**Searching crystals that contain scandium for a chosen band gap**

Among 9 crystals that contain scandium, which has a band gap of 4.514 eV? We accept a deviation of 0.200 eV. The band gap comes from HISS calculations in the unnamed plane-wave code, one candidate at a time. The table below shows the volume per atom of each candidate, as found in earlier calculations.

| candidate | structure | volume per atom (Å³) |
|---|---|---|
| Mg2Sc6N | Fm-3m | 21.2 |
| Sc2Ga2InN5 | C2/m | 10.6 |
| ScCo | CsCl type | 14.8 |
| Mg2Sc6C | Fm-3m | 21.9 |
| ScNbO4 | P2/c | 11.5 |
| Sc3AlN4 | Amm2 | 13.7 |
| ScAl3N4 | Amm2 | 11.6 |
| Sc2Al4FeGe2 | I4/mmm | 16.7 |
| Sc2Ga4FeGe2 | I4/mmm | 16.8 |

Earlier results for crystals that contain scandium link the two properties: a larger volume per atom usually means a smaller band gap. We use this to choose.

Mg2Sc6C is tried first. Its band gap is 0.000 eV. The value is too low. Next comes Sc3AlN4, whose volume per atom is smaller, at 13.7 Å³. It gives 4.113 eV. Assuming a straight line through the last two results, the target lies at a volume per atom of about 12.9 Å³. We pick ScAl3N4, whose volume per atom of 11.6 Å³ is closest, and get 5.144 eV. No crystal was found. Judging by the results and the search rule, the wanted volume per atom lies between 11.6 Å³ and 13.7 Å³. Every untried candidate falls outside this window. The nearest value came from Sc3AlN4, with 4.113 eV.